Task: find which of 11 crystals that contain titanium has an effective electron mass of 1.29 mₑ, within 0.04 mₑ. Effective electron mass calculated one candidate at a time with PBE in VASP 6.6.1. From earlier calculations, band gap is already available for each candidate:

```
candidate,structure,band gap (eV)
TiO2,P6_3/mmc,3.245
BaCa3Ti4O12,Im-3m,1.814
NaTi2BiO6,C2/m,2.807
Ba2SrTi3O9,P3m1,2.416
TiGe3O8,C2/m,1.633
BaSr2TiSn2O9,P-3m1,2.546
Na2TiWO6,R3,2.250
YTi2TaO8,I-4m2,2.690
HfTiO4,Pmmn,2.264
HfTiCd2O6,I4/m,1.435
TiO2,P3_221,3.328
```

Previous results for crystals that contain titanium: larger band gap, mostly larger effective electron mass. Used to order the candidates.

Start with TiGe3O8: 1.17 mₑ.

To bring the result up, BaCa3Ti4O12 is calculated next, with a larger band gap of 1.814 eV. It gives 0.57 mₑ.

Away from the target with BaCa3Ti4O12, contrary to what band gap suggested. Continuing the search. To bring the result up, NaTi2BiO6 is calculated next, with a larger band gap of 2.807 eV. It gives 1.65 mₑ.

From the last two results, linearly, target at band gap ≈ 2.476 eV. Ba2SrTi3O9 comes closest with 2.416 eV and gives 1.31 mₑ.

This crystal fits. No further candidates checked.